Elastic constant C11 screening across crystals of space group R-3c

Among 9 crystals of space group R-3c, a crystal with an elastic constant C11 of 268.2 GPa ± 5.0 GPa is sought. Candidates are calculated one by one with PBEsol in VASP 6.6.1. The formation energy of each candidate, known from earlier calculations, is listed below.

```
candidate  formation energy (eV/atom)
Ga2Se3                         -0.415
ZnSiO3                         -1.988
LuBS3                          -1.144
MgGeO3                         -2.061
Y2O3                           -3.651
ScBS3                          -1.089
ZnGeO3                         -1.438
TeO3                           -0.945
ZnCO3                          -1.504
```

Earlier results for crystals of space group R-3c show that those with a higher formation energy mostly have a lower elastic constant C11. This guides the choice of candidates. Starting with ScBS3 gives 145.6 GPa. The result is too low. Y2O3, with a lower formation energy of -3.651 eV/atom, follows and gives 269.9 GPa. This meets the target within the tolerance, and the search among the crystals ends here.